Which share of In replaced by Pd yields the wanted mean nearest-neighbour distance for In2Au (antifluorite)

Runs with PBEsol in the unnamed plane-wave code search for the share of In replaced by Pd that brings the mean nearest-neighbour distance of In2Au (antifluorite) to 2.634 Å, within 0.004 Å. Runs are possible only at 0, 12.5, 50, 87.5 and 100 %.

Run one: 12.5 %, giving 2.790 Å.

That is too high. One run cannot show which way to go, so a second one follows at 87.5 %. It gives 2.634 Å. Close enough to 2.634 Å. The search stops after two runs.